# Finding the pressure that gives CsI (CsCl type) a target mean nearest-neighbour distance

The target is a mean nearest-neighbour distance of 3.85 Å for CsI (CsCl type), with a tolerance of 0.02 Å. We vary the pressure and compute each setting with CHGNet 0.3.0 in the chgnet package. The setup permits runs at 0, 2, 4 and 8 GPa. No intermediate or further settings enter the calculation.

The first run, at 0 GPa, gives 4.05 Å.

The current value is too high. Since pressure usually brings the atoms closer together, the search moves to 2 GPa, which gives 3.86 Å.

The value falls within the tolerance. We stop the search.